Finding a set band gap among crystals of space group Cm

This search covers 13 crystals of space group Cm. The target band gap is 0.4 eV, within 0.1 eV. Candidates are calculated one after the other with LDA in CP2K. The structures used here come from a relaxation with r2SCAN. That step came first.

The table gives the known mean atomic mass of each candidate.

| candidate | mean atomic mass (u) |
|---|---|
| Si4GeSn7C4 | 66.50 |
| Al4Ga2AsP5 | 39.76 |
| CaMg2ZnCd2Se6 | 71.06 |
| In6As5P | 91.21 |
| CaMg2ZnCd2S6 | 47.60 |
| Cs4GeSnI11Cl | 119.69 |
| Ga4Sb2AsP | 78.54 |
| Mg3Sc2Al3InO12 | 26.22 |
| AlGaIn2O6 | 42.23 |
| Cd5Se2S3 | 81.62 |
| LaYO3 | 55.16 |
| CaMg2ZnCd2O6 | 39.57 |
| GeSn2TeSe3 | 96.37 |

The choice uses a trend seen before in crystals of space group Cm. Crystals of this kind with a higher mean atomic mass mostly have a smaller band gap. The search starts with CaMg2ZnCd2O6. Result: 1.1 eV. Too high. So the next candidate has a higher mean atomic mass. This is LaYO3, at 55.16 u. Result: 3.3 eV. The result for LaYO3 moved away from the target. This goes against the rule of thumb. So the mean atomic mass is not all that counts. The search goes on. Since the value is too high, the search turns to a higher mean atomic mass, choosing Cs4GeSnI11Cl (119.69 u). It gives 0.0 eV. The last result is too low, so the search moves to a lower mean atomic mass. GeSn2TeSe3 (96.37 u) gives 0.0 eV. The result is too low. Next is a crystal with a lower mean atomic mass: In6As5P, with 91.21 u. It gives 0.0 eV. This is too low. The next choice is Cd5Se2S3, whose mean atomic mass is lower, at 81.62 u. It gives 0.5 eV. The result is within the tolerance. This crystal is the answer. The search took six runs.